Which of 10 crystals that contain copper has a bulk modulus of 176.56 GPa, within 6.00 GPa? The bulk modulus is calculated with PBE in GPAW, one candidate at a time.

Previously calculated values of formation energy are as follows.

\begin{tabular}{lrr}
\hline
candidate & structure & formation energy (eV/atom) \\
\hline
NaCuCl2 & P4/mmm & -1.01 \\
CdCu & CsCl type & 0.04 \\
CuRh3 & Cu3Au type & 0.10 \\
NaCuBr2 & P4/mmm & -0.85 \\
TaCu & P4/mmm & 0.13 \\
CuAu2TeS3I & Cm & -0.01 \\
NaCuF2 & P4/mmm & -1.72 \\
Cu3Ge & Cu3Au type & 0.01 \\
NaCuI2 & P4/mmm & -0.62 \\
AlCu & P4/mmm & -0.15 \\
\hline
\end{tabular}

In earlier results for crystals that contain copper, the bulk modulus is mostly higher when the formation energy is higher. This relation is used to select the next candidate.

For CdCu, the first candidate, the bulk modulus comes out as 89.40 GPa. The value lies below the target, so TaCu, whose formation energy is higher at 0.13 eV/atom, is calculated next. It gives 176.09 GPa. This matches the target within the tolerance, so this crystal is the one sought.